**Target volume per atom of HfIr3 (Cu3Au type): scan over biaxial strain in the (001) plane**

Calculations with PET-OMAD-S in UPET were used to find the biaxial strain in the (001) plane giving HfIr3 (Cu3Au type) a volume per atom of 14.88 Å³, within 0.03 Å³. The set of settings was fixed in advance at -1.2, 0, +1.2 and +2.4 %, so runs could be made at these values only.

A first run at 0 % gave 15.08 Å³.

The result up to this point was too high, and stretching a crystal usually gives it more volume. The search therefore went on with -1.2 %, which gave 14.90 Å³.

The value lay within the tolerance, which ended the search.